### Search of crystals that contain cadmium by volume per atom

Goal: a volume per atom of 25.196 Å³, within 0.600 Å³. Candidates: 10 crystals that contain cadmium. Method: PBEsol in Quantum ESPRESSO, one candidate per run.

Known values of the mean atomic mass for all candidates:

```
candidate       structure  mean atomic mass (u)
Zn3CdHg2Te3Se3       P31m                 110.8
ZnCdSi2As4            I-4                  66.7
MgZnCd2S4            P3m1                  55.3
Al2Cd           CdI2 type                  55.5
TaCdSbO6            F-43m                  56.8
MgZn2CdSe2S2           P2                  61.2
MgCd2Se3           P6_3mc                  81.0
Al2CdSe4              I-4                  68.9
CdPb3Te4             Imma                 155.6
ZrCdO3                R-3                  50.3
```

Among crystals that contain cadmium, earlier results link mean atomic mass and volume per atom. A higher mean atomic mass mostly means a larger volume per atom. We pick candidates on that basis.

1. TaCdSbO6 is calculated first. Its volume per atom is 13.290 Å³.
2. The result is below the target. We pick a crystal with a higher mean atomic mass. This is Zn3CdHg2Te3Se3, at 110.8 u. It gives 28.209 Å³.
3. The result is above the target. We pick a crystal with a lower mean atomic mass. This is MgCd2Se3, at 81.0 u. It gives 27.556 Å³.
4. That is too high. So a crystal with a lower mean atomic mass is next: Al2CdSe4, with 68.9 u. It gives 25.198 Å³.

This is the crystal we were looking for.